Finding a given density among crystals of two elements

We look for a density of 6.93 g/cm³, within 0.40 g/cm³, among 12 crystals of two elements. Each candidate gets its own rVV10 calculation in VASP 6.6.1.

For guidance, here is the known mean atomic mass of each candidate:

```
candidate    structure  mean atomic mass (u)
H4C5            P2_1/c                   7.1
WMo3              P2/m                 117.9
InAg3       Cu3Au type                 109.6
WS2           P6_3/mmc                  82.7
GeS        zinc blende                  52.3
MgC2            rutile                  16.1
V3Ni             Pm-3n                  52.9
W7Mo             P-4m2                 172.9
RuO2              Pa-3                  44.4
WTe2         CdI2 type                 146.3
InSe            P6_3mc                  96.9
HfO2              Pa-3                  70.2
```

For crystals of two elements, mean atomic mass and density mostly rise together in earlier results. A higher mean atomic mass thus points to a higher density. This rule is limited to crystals of two elements. WMo3 is calculated first and gives 12.06 g/cm³. Since the result is too high, the next choice is V3Ni, with a lower mean atomic mass of 52.9 u. The calculation gives 6.81 g/cm³. The result matches the target within the tolerance. The search ends with this crystal after two runs.